Finding a crystal with a chosen substitution energy among gold-doped crystals that contain selenium

This section describes a search over 9 gold-doped crystals that contain selenium. The target is a substitution energy of 0.94 eV, with a tolerance of 0.06 eV, and each substitution energy is computed with PBE in VASP, one candidate at a time.

For each candidate, the distance to the site's neighbours from earlier calculations is listed here.

```
candidate,crystal structure,defect,mean distance to neighbours (Å)
PbSe,rock salt,"Au-doped, cell of 32 atoms",2.933
ZnCdSe2,R3m,"Au-doped, cell of 28 atoms",2.591
PdSe,NiAs type,"Au-doped, cell of 36 atoms",2.773
Mg2Cd4SeS5,P3m1,"Au-doped, cell of 36 atoms",2.574
Cd2SeS,P3m1,"Au-doped, cell of 36 atoms",2.556
ZnCd2SeS2,P3m1,"Au-doped, cell of 24 atoms",2.558
ZnSe,zinc blende,"Au-doped, cell of 32 atoms",2.583
PdSe2,Pa-3,"Au-doped, cell of 24 atoms",2.741
MnSe,NiAs type,"Au-doped, cell of 36 atoms",2.773
```

In gold-doped crystals that contain selenium, as earlier results show, the substitution energy mostly decreases as the distance to the site's neighbours becomes larger. This served as our guide in the search. For Au-doped PdSe, the first candidate, the calculated substitution energy is 0.87 eV. Since the value is too low, the next choice is Au-doped PdSe2, with a smaller distance to the site's neighbours of 2.741 Å. Its result is 0.94 eV. This crystal therefore meets the requirement, which completes the search after two runs.